# Determination of the strain along [010] under uniaxial stress that sets the minimum optical phonon frequency of Ti2AlGa (Cmmm)

Question: at which strain along [010] under uniaxial stress does the minimum optical phonon frequency of Ti2AlGa (Cmmm) reach 133 cm⁻¹, within 1 cm⁻¹? Calculations with PBE in GPAW are used to answer it. Runs are possible only at the following settings: -0.75, 0, +0.75 and +1.5 %.

The search starts at 0 %, which gives 124 cm⁻¹. This is below the target. One run does not show which direction raises the value, so a second run is made at +1.5 %. It gives 133 cm⁻¹. That lies within the tolerance, so no further run is needed. Total: two runs.